Finding the biaxial strain in the (10-10) plane that gives CuScO2 (P6_3/mmc) a chosen density

The aim is to find the biaxial strain in the (10-10) plane at which CuScO2 (P6_3/mmc) has a density of 4.728 g/cm³, within 0.010 g/cm³. The runs were made with r2SCAN in the unnamed code. The choice is limited to -2.4, -1.2, 0, +1.2 and +2.4 %, since these are the only settings at which runs can be made.

A first run is made at 0 %. It gives 4.589 g/cm³. Here the value is too low, and stretching a crystal usually lowers its density. This points to -1.2 % as the next setting, which yields 4.655 g/cm³. Following a straight line through the last two runs, the target lies near -2.5 %. The next run uses -2.4 %, the nearest setting, and gives 4.723 g/cm³. Since this falls within the tolerance, the search is complete after three runs.